The question is which of 15 crystals that contain yttrium has a maximum zone-centre phonon frequency without LO shift of 691 cm⁻¹, within 20 cm⁻¹. The maximum zone-centre phonon frequency without LO shift is calculated with PBE in VASP 6.6.1, one candidate at a time.

For all candidates, the mean atomic mass is known beforehand, as shown below.

| candidate | mean atomic mass (u) |
|---|---|
| Y4PTe3 (Pm-3m) | 96.17 |
| YIr2Si2 (I4/mmm) | 105.90 |
| YSc2InN4 (I4/mmm) | 43.71 |
| YAgO2 (R-3m) | 57.19 |
| YInN2 (I4_1/amd) | 57.94 |
| YAl2InN4 (P3m1) | 39.21 |
| YAlN2 (R3m) | 35.98 |
| Y2Sc3N5 (I4/mmm) | 38.27 |
| YSc2AlN4 (P4/mmm) | 32.73 |
| Na3SrYSe4 (P-43m) | 62.38 |
| YH2Cl (P6/mmm) | 31.59 |
| YInPd (half-Heusler) | 103.38 |
| YPbPO (P4/mmm) | 85.77 |
| YFeO3 (cubic perovskite) | 38.55 |
| Y2Sc2InN5 (I4/mmm) | 45.26 |

The choice was guided by earlier results for crystals that contain yttrium, in which a higher mean atomic mass usually accompanied a lower maximum zone-centre phonon frequency without LO shift. For YInPd, the first crystal calculated, the maximum zone-centre phonon frequency without LO shift is 148 cm⁻¹. This is too low, so a crystal with a lower mean atomic mass is taken next: YAgO2, with a mean atomic mass of 57.19 u. It gives 448 cm⁻¹. The value being too low, the search turns to YAlN2, which has a lower mean atomic mass (35.98 u). Its calculated value is 691 cm⁻¹. This crystal is therefore the one that was sought, and the search ended there.